Picking a crystal from crystals of three elements by its transverse speed of sound

The task is to find, among 13 crystals of three elements, one whose transverse speed of sound is 2.92 km/s, within 0.09 km/s. Candidates are calculated one after another with PET-OMat-S in UPET 0.3.1. The table below gives the known mean atomic mass of every candidate.

```
candidate            mean atomic mass (u)
Al2PN (Pmc2_1)                      24.74
Al6Co2Ni (P-31m)                    37.61
Sc4Al3Ru (Im-3m)                    45.23
Mn6FeCu (Pm-3)                      56.13
Ta3WN4 (P-6m2)                      97.84
ZnGeN2 (I-42d)                      41.51
HfVO4 (Cm)                          48.90
Nb2Al3Pt (P6_3/mmc)                 76.97
In2SN (R-3m)                        68.93
Ga3InSb4 (P-43m)                   101.38
Al3AuRu2 (P4/mmm)                   80.01
LiBeP (P4/nmm)                      15.64
TaNbN2 (P-6)                        75.47
```

We choose candidates with one rule in mind: in earlier results for crystals of three elements, those with a higher mean atomic mass mostly had a lower transverse speed of sound.

The calculation for Al6Co2Ni, our first candidate, gives a transverse speed of sound of 3.23 km/s.

The value is above the target. A higher mean atomic mass is therefore sought, and HfVO4 (48.90 u) is calculated next, giving 2.93 km/s.

This is the crystal we were looking for, so the search ends here.